**Search over pressure for a target volume per atom in ScTaO4 (P-4m2)**

We search for the pressure at which the volume per atom of ScTaO4 (P-4m2) reaches 10.52 Å³ within 0.01 Å³, computing each run with PBE in CP2K 2026.2. The setup permits runs at 0, 1.5, 3 and 4.5 GPa. No intermediate or further settings enter the calculation.

The first run, at 0 GPa, gives 10.70 Å³. The current value is too high. Since pressure lowers the volume per atom, the search moves to 1.5 GPa, which gives 10.60 Å³. The last two runs define a line that meets the target at roughly 2.7 GPa. We take the nearest setting, 3 GPa, and get 10.52 Å³. The result meets the target of 10.52 Å³ within the tolerance, so the search stops here.